# Screening crystals of space group R3 that contain oxygen for a given minimum optical phonon frequency

Question: which of 11 crystals of space group R3 that contain oxygen reaches a minimum optical phonon frequency of 166.9 cm⁻¹, within 3.0 cm⁻¹? I compute candidates one by one using MACE-MPA-0 in MACE.

Known bulk moduli from earlier calculations, one per candidate:

| candidate | bulk modulus (GPa) |
|---|---|
| LiAgBi2O6 | 86.21 |
| Y3Sc2In3O12 | 147.91 |
| HfTiCd2O6 | 110.85 |
| Gd2AlGaO6 | 158.27 |
| TiBe2GeO6 | 73.39 |
| NaNb2AgO6 | 105.00 |
| Pt3PO4F3 | 27.17 |
| MgCdSn2O6 | 134.21 |
| YScIn2O6 | 151.48 |
| FeNi2PO6 | 210.37 |
| ZnCuPb2O6 | 123.34 |

For crystals of space group R3 that contain oxygen, earlier results show bulk modulus and minimum optical phonon frequency mostly rising together: a higher bulk modulus usually means a higher minimum optical phonon frequency. I pick candidates accordingly.

The search begins with Pt3PO4F3, with a minimum optical phonon frequency of 46.2 cm⁻¹. That is too low, so I turn to a crystal with a higher bulk modulus: Gd2AlGaO6, at 158.27 GPa. It gives 123.9 cm⁻¹. Below the target, so the next candidate should have a higher bulk modulus. FeNi2PO6, at 210.37 GPa, gives 168.8 cm⁻¹. This crystal fits the requirement. Search complete.